I looked for the strain along [0001] under uniaxial stress at which the mean nearest-neighbour distance of Al3Ga2InSb6 (P31m) hits 2.6914 Å (tolerance 0.0020 Å), using PBE in GPAW 26.7.0. Runs are only available at -3.6, -2.4, -1.2 and 0 %.

Starting at 0 %: 2.7003 Å. The value is too high, and since stretching a crystal usually moves its atoms apart, the next run uses −2.4 %. It gives 2.6822 Å. A straight line through the last two runs reaches the target at about −1.2 %. The nearest available setting is −1.2 %, which gives 2.6917 Å. This is within the tolerance, and the search is done.